Target: a volume per atom of 19.64 Å³ ± 0.04 Å³ for CdGeAsN (P3m1). Setting varied: pressure. Method: PBE, run in VASP 6.6.1. Only the settings 0, 1, 2 and 3 GPa are available for runs.

At 0 GPa the first run gives 20.21 Å³.
The result so far is too high. As pressure lowers the volume per atom, the search moves to 1 GPa, which yields 19.92 Å³.
A linear estimate from the last two runs gives about 2.0 GPa. The next run uses the nearest setting, 2 GPa, and gives 19.66 Å³.
The target 19.64 Å³ is met within the tolerance, and the search ends.